Out of 12 crystals of space group P3m1 that contain sulfur, the goal is one with a transverse speed of sound of 2.147 km/s, within 0.040 km/s. Candidates are calculated one after another with r2SCAN in the unnamed plane-wave code. The mean nearest-neighbour distance of every candidate is available from previous calculations, listed below.

| candidate | mean nearest-neighbour distance (Å) |
|---|---|
| Zn5CdS3O3 | 2.082 |
| MgCd5Se3S3 | 2.561 |
| Ca2CdHgS4 | 2.597 |
| Be2CdHgS4 | 2.241 |
| Zn4SeS3 | 2.346 |
| Hg4SeS3 | 2.580 |
| Cd2HgSe2S | 2.606 |
| Zn5CdTe5S | 2.589 |
| Zn2Cd2SeS3 | 2.421 |
| Mg3TeS2 | 2.502 |
| ZnCd5Se3S3 | 2.533 |
| Cd4SeS3 | 2.558 |

What helps in picking candidates is that, for crystals of space group P3m1 that contain sulfur, earlier results mostly pair a larger mean nearest-neighbour distance with a lower transverse speed of sound.

The calculation for MgCd5Se3S3, the first candidate, gives 1.858 km/s. Too low. A smaller mean nearest-neighbour distance should help, so Zn2Cd2SeS3 is next, with a mean nearest-neighbour distance of 2.421 Å, and it gives 2.175 km/s. With 2.175 km/s, Zn2Cd2SeS3 is close enough to 2.147 km/s. The search needed two runs.